Biaxial strain in the (001) plane needed for a given volume per atom in FePS3 (C2/m)

This search varies the biaxial strain in the (001) plane for FePS3 (C2/m). The target is a volume per atom of 18.8 Å³, give or take 0.1 Å³. The calculations use rev-vdW-DF2 in VASP 6.6.1. Runs are possible only at -2.4, -1.2, 0, +1.2 and +2.4 %.

The first run, at +1.2 %, gives 19.1 Å³.
The current value is too high. The next setting follows from physics, because stretching a crystal usually gives it more volume. We choose 0 %. It yields 18.8 Å³.
The result lies within the tolerance. No further runs are needed.